The strain along [100] under uniaxial stress is varied until the volume per atom of CdSbS2Br (C2/m) comes to 25.089 Å³, within 0.040 Å³. The runs use r2SCAN in the unnamed plane-wave code. A run can be set up at -3, -1.5, 0, +1.5 and +3 %, but not at any other setting.

A first run at +1.5 % gives 25.464 Å³. So far the result is too high. It is known that stretching a crystal usually gives it more volume. This points to 0 % as the next setting, which gives 25.259 Å³. A linear estimate from the last two runs points to about -1.2 %. The closest setting on offer is -1.5 %. It gives 25.080 Å³. That lies within the tolerance around the target of 25.089 Å³. The search stops here.